**Target band gap in crystals that contain nitrogen**

Which of 12 crystals that contain nitrogen has a band gap of 2.384 eV within 0.100 eV? Candidates calculated in turn with optB88-vdW using SIESTA 5.4.2. Geometry from a prior relaxation with PBE. Candidates with their known mean atomic mass:

| candidate | mean atomic mass (u) |
|---|---|
| AlGa5N6 (P31m) | 38.3 |
| Nb3Al3N8 (R-3m) | 33.7 |
| Sc4AlN5 (C2/m) | 27.7 |
| Al2GaInN4 (P222_1) | 36.8 |
| Si3Ge2SnN8 (Pm) | 32.9 |
| MgSiN2 (Pna2_1) | 20.1 |
| Ti2Mo2CN3 (P3m1) | 42.7 |
| GaN (wurtzite) | 41.9 |
| Zr3AlN (Cmcm) | 62.9 |
| MgHfN2 (I-42d) | 57.7 |
| ZrMoCN (R3m) | 53.3 |
| HfN (rock salt) | 96.2 |

The choice of candidates relies on earlier results for crystals that contain nitrogen, in which a higher mean atomic mass has mostly come with a smaller band gap. Al2GaInN4 first. Result 2.025 eV. This is too low, so the next candidate has a lower mean atomic mass: Si3Ge2SnN8, with 32.9 u. It gives 2.399 eV. Accepted as the crystal looked for. Total: two runs.